We determine at what biaxial strain in the (0001) plane the Poisson's ratio of NaInSe2 (R-3m) comes to 0.255 within a tolerance of 0.001. The calculations are carried out with PBEsol in Quantum ESPRESSO. Within the present set of calculations, the setting can take only the values -3.6, -2.4, -1.2 and 0 %, and values in between are not accessible.

We begin at 0 %, where the calculation yields 0.250. With the first run placed at the outermost setting and its result below the target, every remaining candidate lies on one side. The next step is −1.2 %, and it gives 0.256. That is close enough to the target, so the search stops at this point, having taken two runs.